Problem: which of the 8 crystals of space group Cm that contain sulfur has a minimum direct gap of 2.21 eV, to within 0.05 eV? The minimum direct gap is calculated with TPSS in VASP, one candidate at a time. Structural relaxation had been carried out beforehand with PBEsol. The candidates are listed below with their mean atomic mass, which is known beforehand.

```
candidate,mean atomic mass (u)
Sn4Se3S5,73
Zn4HgSe2S3,72
Zn2SeS,60
Ge3SnS4,58
MgZn3SeS3,49
Zn10TeSe8S,72
Cd3SeS2,80
AlGa2InS6,47
```

For crystals of space group Cm that contain sulfur, earlier results show the minimum direct gap is mostly smaller where the mean atomic mass is higher. That points the way.

The calculation for Zn10TeSe8S, taken first, gives 1.19 eV. The result is too low, so a crystal with a lower mean atomic mass comes next: MgZn3SeS3, with a mean atomic mass of 49 u. It gives 2.22 eV. That matches the target within the tolerance, and the search is complete after two runs.